# Determination of the pressure required for a target lattice parameter a in CaGeH2O4 (I-42d)

Calculations at the r2SCAN level with VASP were used to find the pressure for which the lattice parameter a of CaGeH2O4 (I-42d) equals 6.9852 Å to within 0.0080 Å. No runs are possible at settings other than 0, 3, 6 and 9 GPa.

The search was started at 3 GPa, where 7.0324 Å was found.
The value obtained so far was too high. Since pressure usually shortens the lattice parameters, the search moved to 9 GPa, which gave 6.9394 Å.
From a straight line through the two most recent points, the target is expected at about 6.0 GPa. The run at 6 GPa, the nearest available setting, yielded 6.9832 Å.
Agreement within the tolerance was thereby reached after three runs, and the search was ended.